Target: a volume per atom of 26.998 Å³ ± 0.010 Å³ for Sn (I4/mmm), by adjusting the strain along [100] under uniaxial stress. Calculations: r2SCAN, the unnamed code. Settings available for runs: -3.6, -2.4, -1.2 and 0 %. Intermediate values are not covered.

At 0 %, the calculation gives 27.089 Å³. Stretching a crystal usually gives it more volume. With the value so far too high, the search continues at −2.4 %, which yields 26.878 Å³. A straight line through the two latest runs hits the target near −1.0 %, so the next run is at −1.2 %. It gives 27.004 Å³. With this result inside the tolerance, the search is complete.

The runs discussed on this page are summarised in the table below, in the order they were made.

```
strain (%)	volume per atom (Å³)
0	27.089
-2.4	26.878
-1.2	27.004
```